Among 15 crystals of three elements, a crystal with a refractive index of 1.668, to within 0.050, was sought. Candidates were calculated one after another with LDA, using VASP 6.6.1.

Previously calculated values of the band gap for the candidates were as follows.

| candidate | structure | band gap (eV) |
|---|---|---|
| BaClF | half-Heusler | 5.77 |
| LuTaO4 | P-4m2 | 2.33 |
| Cs3KCl4 | Im-3m | 4.64 |
| LuYO3 | P3m1 | 4.30 |
| Sr2IBr3 | P-6m2 | 2.92 |
| Rb2TeBr6 | Fm-3m | 1.56 |
| Al4GaP5 | Imm2 | 1.42 |
| CsCaH3 | cubic perovskite | 2.65 |
| TaAlO4 | P-4m2 | 3.00 |
| MgTiO3 | R-3 | 3.59 |
| Si7GeC8 | P3m1 | 1.48 |
| CaZrO3 | P3m1 | 3.56 |
| AlInO3 | R32 | 2.68 |
| PbTiO3 | I4/mcm | 1.38 |
| NaLi2As | Heusler | 1.02 |

Earlier work on crystals of three elements had shown a general tendency for a larger band gap to accompany a lower refractive index, and the search followed this tendency.

1. The first calculation, for CsCaH3, yielded 1.961.
2. Being too high, the result led to the choice of MgTiO3, a crystal with a larger band gap of 3.59 eV, which yielded 2.183.
3. For MgTiO3, the result moved in the wrong direction, so the band gap alone did not determine the outcome. As the value exceeded the target, the next candidate was BaClF, whose band gap was larger at 5.77 eV. The result was 1.670.

The crystal was therefore the one sought, and the search concluded.